# Pressure as a control on the density of Al3Ni2 (P-3m1)

We ask at which pressure the density of Al3Ni2 (P-3m1) reaches 5.095 g/cm³, within 0.010 g/cm³, and answer this with LDA calculations in SIESTA 5.4.2. It should be kept in mind that the calculations were restricted to 0, 2, 4 and 6 GPa.

Starting at 0 GPa, the result is 5.024 g/cm³.

The current value is too low, and the physics offers a clear guide here: pressure raises the density. Following this, the search turns to 4 GPa, where the value is 5.154 g/cm³.

A straight line through the last two runs reaches the target at about 2.2 GPa. The nearest available setting is 2 GPa, which gives 5.090 g/cm³.

The value falls within the tolerance, and the search stops here, having used three runs.